**The band gap of crystals that contain aluminium: a search for a given value**

To find a crystal among 12 crystals that contain aluminium with a band gap of 7.504 eV, within 0.200 eV, the candidates were calculated one by one with HSE06@PBE, using GPAW 26.7.0. Prior to these calculations, PBEsol had been used to relax the crystal structures.

The mean atomic mass of each candidate was already known and is listed in the following table.

| candidate | structure | mean atomic mass (u) |
|---|---|---|
| AlGa2InAs3P | Pm | 67 |
| Al2Ga2As3P | Cm | 56 |
| YAl2GaO6 | R3 | 31 |
| AlGa7As8 | P3m1 | 70 |
| AlIn3N4 | P-43m | 53 |
| Ga3AlAs4 | Amm2 | 67 |
| AlTlO2 | Fd-3m | 66 |
| NaLiAl2O4 | C2/m | 18 |
| Al2GaAs3 | P3m1 | 58 |
| AlInTeC | R3m | 70 |
| AlInSbP | R3m | 74 |
| Al2GaP3 | Imm2 | 36 |

Among crystals that contain aluminium, earlier results had shown that a higher mean atomic mass was mostly accompanied by a smaller band gap. I used this to choose the next candidate.

Starting with AlGa7As8, the band gap was found to be 1.309 eV.

The result was too low. A candidate with a lower mean atomic mass was therefore chosen, NaLiAl2O4 at 18 u, and it gave 7.386 eV.

This crystal therefore matched the target of 7.504 eV, and the search was complete after two runs.